**The in-plane stress of Mg2ZnCdO4 (P3m1) as a function of the biaxial strain in the (11-20) plane**

For Mg2ZnCdO4 (P3m1), we look for the biaxial strain in the (11-20) plane that brings the in-plane stress to 1.59 GPa, allowing a tolerance of 0.30 GPa. Each run is a PET-OMat-S calculation in UPET 0.3.1. Calculations can be run only at the settings -2, -1, +1 and +2 %.

At -2 %, the first calculation yields -3.03 GPa.

We know that more stretching needs more tensile stress. With the current value too low, this points to +1 % as the next setting, and the run there gives 1.69 GPa.

With this, the target of 1.59 GPa is met within the tolerance, and we stop.

If we interpolate between the runs, the value 1.59 GPa itself lies at about +0.94 %.